For LuH2 (fluorite), the question is which pressure gives an electron mean free path at 300 K of 12.31 nm, within 0.05 nm. Calculations with PBEsol, run in the unnamed plane-wave code, are used to answer it. Keep in mind that runs exist only for 0, 2, 4 and 8 GPa, so the answer must be one of these settings.

The search starts at 0 GPa, and the value there is 11.77 nm.

Run one used an extreme setting and fell short of the target. With only one direction left to try, 2 GPa came next and gave 12.05 nm.

From the last two runs, a linear estimate places the target at roughly 3.9 GPa. The next run is at 4 GPa, the closest available setting, and yields 12.30 nm.

This meets the target within the tolerance, and the search stops after three runs.